## Finding a chosen minimum direct gap among crystals that contain lead

Goal: among 11 crystals that contain lead, find one with a minimum direct gap of 4.42 eV (tolerance 0.10 eV). Each candidate is calculated separately in GPAW at the r2SCAN level. Known mean atomic masses of the candidates:

```
candidate           mean atomic mass (u)
Ge4PbO9 (C2)                        45.8
HfSnPb2O6 (P4/mmm)                  80.8
HfTi2Pb3O9 (Pmm2)                   69.3
CaZrTiPbO6 (F-43m)                  48.2
WPb2TeO8 (I-4)                      71.2
CdPb2Te3 (P-3m1)                   151.6
HfTiPb2O6 (Imm2)                    73.7
Ga2PbTe4 (Cccm)                    122.4
SnPbB2O6 (R-3)                      44.4
ZnPbSe2 (P-4m2)                    107.6
Ba2TiPbO6 (Pmm2)                    62.6
```

Earlier results for crystals that contain lead show that those with a higher mean atomic mass mostly have a smaller minimum direct gap. This guides the choice. First candidate: HfTiPb2O6, with a minimum direct gap of 3.20 eV. The result is below target. Next comes SnPbB2O6, whose mean atomic mass is lower at 44.4 u, and it gives 4.67 eV. Linear estimate: target at a mean atomic mass near 49.4 u. Of the remaining candidates, CaZrTiPbO6 at 48.2 u comes closest. Result: 3.00 eV. The result lies below the target. The next candidate therefore has a lower mean atomic mass: Ge4PbO9, at 45.8 u, which gives 4.44 eV. Match found. The search ends with this crystal.